### Control of the density of LiTa2AgO6 (Cmmm) through the pressure

At what pressure does the density of LiTa2AgO6 (Cmmm) come to 8.15 g/cm³, within 0.02 g/cm³? Calculations with CHGNet 0.3.0 in the chgnet package provide the answer. Only a fixed set of settings could be run, namely 0, 2, 4 and 6 GPa.

The starting point was 0 GPa, where the value came out as 7.82 g/cm³. It is known that pressure raises the density. Because the current value was too low, this pointed to 4 GPa as the next setting, and the run there gave 8.04 g/cm³. A linear estimate from the last two results puts the target near 6.0 GPa. I used the closest available setting, 6 GPa, which gave 8.15 g/cm³. With this value inside the tolerance, I ended the search, having made three runs.